Target for this search: a density of 4.2 g/cm³, within 0.2 g/cm³, among 11 crystals that contain nitrogen. The candidates are calculated one by one with MACE-MPA-0 in MACE 0.3.16. The candidates and their known values of the mean atomic mass are listed below.

```
candidate           mean atomic mass (u)
RbNbNCl (P-6m2)                     57.0
Cr6IrRuN2 (P4/mmm)                  63.3
B5AsP2N2 (Cm)                       21.9
Ga4As3N (Cmmm)                      64.7
ZrHfN (Pmn2_1)                      94.6
Y2InBN4 (Cm)                        44.9
Ti3Nb2N5 (I4/mmm)                   39.9
TaV2N3 (Cm)                         54.1
Nb4VC2N3 (P-6m2)                    48.9
YSc4BN6 (P4mm)                      30.3
Ta4Cr2N3 (C2/m)                     96.6
```

In earlier work on crystals that contain nitrogen, crystals with a higher mean atomic mass have mostly shown a higher density. The next candidate is chosen with this in mind.

First, B5AsP2N2 was calculated, giving 3.7 g/cm³.

The result falls short of the target. The next candidate is therefore YSc4BN6, whose mean atomic mass is higher at 30.3 u. Its result was 4.3 g/cm³.

The result matches the target of 4.2 g/cm³, so this is the crystal that was looked for. The search took two runs.